## The ionisation energy of films with (11-20) faces and the search for a given value

I searched 11 films with (11-20) faces for an ionisation energy of 7.106 eV, allowing 0.100 eV. The calculations were made with LDA in VASP 6.6.1, one candidate after another. The structures were not relaxed in these calculations but had been relaxed with PBEsol before. Earlier calculations provide the band gap for all of the candidates, which I list here.

```
candidate,crystal structure,film,band gap (eV)
TlSbPBr(11-20),R3m,6.0 Å,0.940
MgSnO3(11-20),R-3,7.9 Å,1.333
GeSnSeS(11-20),R3m,6.0 Å,0.364
GeTe(11-20),R3m,16.6 Å,0.545
SrAl2InSb(11-20),P3m1,4.5 Å,0.527
AlCuO2(11-20),P6_3/mmc,7.1 Å,1.563
SrCdSnH2(11-20),P3m1,9.5 Å,0.507
LiTaO3(11-20),R3c,10.3 Å,3.441
CuH(11-20),wurtzite,7.1 Å,0.749
CuScO2(11-20),–,"10 Å, Sc at the surface",2.286
ScAlN2(11-20),P3m1,10.0 Å,2.208
```

In earlier results for films with (11-20) faces, the band gaps and ionisation energies mostly rise together, a larger band gap going with a higher ionisation energy. I used this when choosing among the candidates.

For CuScO2(11-20), the first candidate, the result was 4.667 eV. As the value was too low, I moved to LiTaO3(11-20), whose band gap of 3.441 eV is larger. It gave 7.083 eV. The search can stop here, as this crystal matches the target value, 7.106 eV.